I search 11 crystals that contain copper for a mean nearest-neighbour distance of 2.2768 Å ± 0.0300 Å, calculating one candidate after another with PBEsol in VASP.

Below, I list the known mean atomic mass of every candidate.

```
candidate          mean atomic mass (u)
In4NiCu7 (P-3m1)                   80.2
FeCu2WSb2 (P4mm)                  101.7
CuAuPdSn (P3m1)                   121.4
CuAg2Sn (P-6m2)                    99.5
GaCuW2O8 (P2)                      52.4
CdCuB4H16 (Cmm2)                   10.7
Mn2Cu3 (C2/m)                      60.1
In8Cu5Au3 (P-3m1)                 114.2
TaNb2Al7Cu (Cm)                    56.3
Ni2Cu3 (R-3m)                      61.6
Cu2GeSnP4 (I-4)                    55.3
```

I rely on a trend from earlier results for crystals that contain copper: those whose mean atomic mass is higher mostly have a mean nearest-neighbour distance that is larger. The first candidate is CuAuPdSn, and its mean nearest-neighbour distance comes out as 2.5303 Å. Too high. I pick FeCu2WSb2, with a lower mean atomic mass of 101.7 u, and get 2.5756 Å. FeCu2WSb2 moved the result further from the target, so the mean atomic mass alone is not a reliable guide. Since the value is too high, a lower mean atomic mass is needed. In4NiCu7, with 80.2 u, gives 2.6130 Å. The run for In4NiCu7 goes against the tendency. Other factors besides the mean atomic mass matter. Since the value exceeds the target, Cu2GeSnP4 comes next, with a lower mean atomic mass of 55.3 u. It gives 2.2880 Å. That puts it within the tolerance of the target, so this is the crystal sought, found after four runs.